**Tuning the band gap of SnS2 (Fd-3m) through the strain along [001] under uniaxial stress**

The question addressed by these LDA+SOC calculations in VASP is at which strain along [001] under uniaxial stress the band gap of SnS2 (Fd-3m) equals 1.12 eV, within a tolerance of 0.01 eV. The crystal structures used here had been relaxed beforehand with HSE06. Only the settings -3.6, -2.4, -1.2 and 0 % were available for the runs.

Starting from -3.6 %, the first result is 0.96 eV.

The opening run sat at one end of the available settings, and the value it produced was too low. The remaining candidates all lie on one side, so -1.2 % comes next. Its result is 1.07 eV.

According to a straight line through the previous two runs, the target lies at about -0.1 %. At 0 %, the setting closest to this, the calculation gives 1.13 eV.

The value is close enough to the target, and the search ends after three runs.